The task is to find, among 14 crystals that contain yttrium, a crystal whose shear modulus is 119 GPa to within 5 GPa. I run PET-OMAD-S calculations in UPET 0.3.1 for one candidate after another.

The table shows the mean nearest-neighbour distance of the candidates, taken from earlier calculations.

| candidate | structure | mean nearest-neighbour distance (Å) |
|---|---|---|
| KNaY4Cu2S8 | Amm2 | 2.54 |
| Y3ScPt4Sb4 | P-43m | 2.78 |
| Y2ScInN4 | P4mm | 2.27 |
| Y2Ga3InN6 | P31m | 2.01 |
| YSc2N3 | I4/mmm | 2.21 |
| Na2LiY3S6 | C2/m | 2.74 |
| YScIn2N4 | Pm | 2.30 |
| La3YS4 | Pm-3m | 2.86 |
| K3La2YTe6 | C2/m | 3.20 |
| YHf2B6 | R-3m | 2.06 |
| YCuO2 | P6_3/mmc | 1.92 |
| LaYV2O8 | I-4m2 | 1.82 |
| Y5AuTe4 | I4/m | 2.93 |
| LaYSe2 | P4/mmm | 2.93 |

For crystals that contain yttrium, earlier results suggest that the shear modulus is mostly lower where the mean nearest-neighbour distance is larger. I let this guide the search.

For YHf2B6, the first crystal I calculate, the result is 192 GPa. Since the value is too high, I choose a crystal with a larger mean nearest-neighbour distance, namely Na2LiY3S6 at 2.74 Å. Its result is 28 GPa. A linear estimate based on the last two results points to a mean nearest-neighbour distance of about 2.36 Å. With 2.30 Å, YScIn2N4 is the closest candidate left. It gives 95 GPa. If I draw a straight line through the last two results, the target falls at a mean nearest-neighbour distance of about 2.14 Å. The closest remaining candidate is YSc2N3, at 2.21 Å, and it yields 146 GPa. From the last two results, a straight line suggests a mean nearest-neighbour distance near 2.26 Å. I take Y2ScInN4, the nearest of those left at 2.27 Å, and obtain 109 GPa. My five runs did not turn up the crystal I was after. Judging by the results and by the rule that steered the search, its mean nearest-neighbour distance ought to lie between 2.21 Å and 2.27 Å. I have no untried candidate there, so I stop. The best I found was Y2ScInN4, at 109 GPa.